At which pressure does the lattice parameter c of Lu2Si2O7 (C2/m) reach 4.69 Å, within 0.01 Å? We answer this with PBEsol calculations in the unnamed plane-wave code. The available settings are 0, 4, 8, 12 and 16 GPa. No other settings can be run.

At 12 GPa, the first run gives 4.62 Å. So far the value is too low. We know that pressure usually shortens the lattice parameters. The search therefore moves to 8 GPa and obtains 4.66 Å.

Drawing a straight line through the last two results gives about 5.0 GPa. At 4 GPa, the nearest setting, the result is 4.69 Å. The target is met within the tolerance, and the search is complete.